To determine the thickness of a hydrogen-capped film with (10-10) faces that gives SiC (wurtzite) a minimum direct gap of 2.936 eV (within 0.030 eV), I performed calculations with PBEsol in Quantum ESPRESSO 7.5. Calculations are available only at the following settings: 5.3, 8, 10.7 and 13.3 Å.

The first run, at 8 Å, gives 3.070 eV. As the value is too high and its dependence on the setting is not yet known, I made a second run at 5.3 Å. It gives 3.404 eV.

I reversed course and ran at 13.3 Å, on the other side, because the previous step had gone the wrong way. The result there is 2.837 eV. The results at 8 Å and 13.3 Å fall on either side of the target. A run at 10.7 Å, between them, gives 2.918 eV. The result falls within the tolerance, and four runs were enough to reach it.